Screening crystals of space group R3m by maximum zone-centre phonon frequency without LO shift

This search runs through 11 crystals of space group R3m one by one. It stops at a maximum zone-centre phonon frequency without LO shift of 223.4 cm⁻¹, within 20.0 cm⁻¹. All calculations use SevenNet-l3i5+D3(BJ) in SevenNet. Each candidate has a bulk modulus from earlier calculations. These are listed below.

| candidate | bulk modulus (GPa) |
|---|---|
| KYI2F2 | 30.1 |
| Li2AlGaGe2 | 70.3 |
| MgZn3HgS5 | 67.5 |
| Sb2Te2S | 49.8 |
| Zn4CdTe5 | 48.0 |
| AlAsO3 | 117.2 |
| Cs2PbI3Cl3 | 12.7 |
| InBiTeSe2 | 44.7 |
| MgScGaO4 | 156.5 |
| WS2 | 64.4 |
| HfSiC2 | 162.8 |

Earlier results cover crystals of space group R3m. In these, the maximum zone-centre phonon frequency without LO shift is mostly higher where the bulk modulus is higher. The search uses this as a guide.

MgZn3HgS5 is calculated first. It gives 381.2 cm⁻¹.

Too high. KYI2F2, with a lower bulk modulus of 30.1 GPa, comes next. It yields 464.3 cm⁻¹.

Against expectation, KYI2F2 moved the result away from the target. The bulk modulus does not explain everything. To bring the result down, Cs2PbI3Cl3 was tried, having a lower bulk modulus of 12.7 GPa. It gives 234.3 cm⁻¹.

This crystal fits the requirement. No further candidates are needed.